**Determination of the share of Cl replaced by Br that yields a prescribed formation energy in Cs2InBiCl6 (Fm-3m)**

The share of Cl replaced by Br at which the formation energy of Cs2InBiCl6 (Fm-3m) reaches −1.33 eV/atom, within 0.01 eV/atom, is sought here by calculations with PBE in Quantum ESPRESSO 7.5. The settings considered here are restricted to 0, 16.7, 66.7, 83.3 and 100 %.

A first calculation at 16.7 % gives −1.44 eV/atom. The value is too low. To determine which way the setting should be changed, a further run is performed at 83.3 %, which gives −1.33 eV/atom. This lies within the tolerance, and the search was concluded after two runs.